This record covers a search among 11 crystals of space group R3m for an estimated Vickers hardness of 5.56 GPa within 0.20 GPa. The estimated Vickers hardness of each candidate was calculated individually, using PBE in VASP. From earlier calculations, the bulk modulus was available for every candidate:

| candidate | bulk modulus (GPa) |
|---|---|
| AlBSbAs | 77 |
| InBSbP | 69 |
| AlGaPN | 101 |
| Al4SbAs3 | 61 |
| InAlSb2 | 42 |
| GaBSbP | 82 |
| AlBSbP | 85 |
| B4SbAsP2 | 133 |
| Al4InP5 | 77 |
| Al4SbAs2P | 64 |
| InAlN2 | 150 |

Previous results for crystals of space group R3m had shown that a higher bulk modulus was mostly accompanied by a higher estimated Vickers hardness, and the next pick was based on this.

1. The initial candidate, B4SbAsP2, yielded an estimated Vickers hardness of 18.31 GPa.
2. Too high. The next candidate, Al4SbAs3, had a lower bulk modulus (61 GPa) and gave 5.46 GPa.

This crystal satisfied the criterion, and the search was closed.